Which of 14 crystals that contain aluminium has an elastic constant C33 of 334.01 GPa, within 10.00 GPa? We calculate the elastic constant C33 candidate by candidate with PET-MAD-S 1.6 in UPET 0.3.1. We take the formation energy of each candidate from earlier calculations and collect it in the table below.

```
candidate            formation energy (eV/atom)
InAlN2 (P4/nmm)                          -0.540
Al3Mo4 (P6/mmm)                          -0.129
Al2InSb2As (I-4m2)                       -0.319
Al3Cu3Ag (R3m)                            0.038
Al2InBAs4 (P3m1)                         -0.203
Al3Ga2As3P2 (R3m)                        -0.577
Al3GaIn2N6 (P3m1)                        -0.881
Al2Ga2B3As7 (I-4m2)                      -0.160
AlGa4Bi5 (I-4)                           -0.023
HfAlN2F (P-6m2)                          -1.818
Al3Ga3AsN5 (P3m1)                        -0.837
AlGa2Sb3 (P3m1)                          -0.244
Al2In3Ag3 (P-6m2)                         0.105
Al5As2P2N (R3m)                          -0.614
```

Among crystals that contain aluminium, a higher formation energy has mostly gone together with a lower elastic constant C33 in earlier results, and the search makes use of this. The search opens with Al3Cu3Ag. Its elastic constant C33 is 173.76 GPa. This is too low, so we take a crystal with a lower formation energy next: InAlN2, whose formation energy is -0.540 eV/atom. It gives 278.96 GPa. Drawing a straight line through the last two results, we expect the target at a formation energy of about -0.842 eV/atom. The nearest candidate left is Al3Ga3AsN5 (-0.837 eV/atom), which yields 333.25 GPa. The value meets the target of 334.01 GPa within the tolerance, so this crystal is the one we want.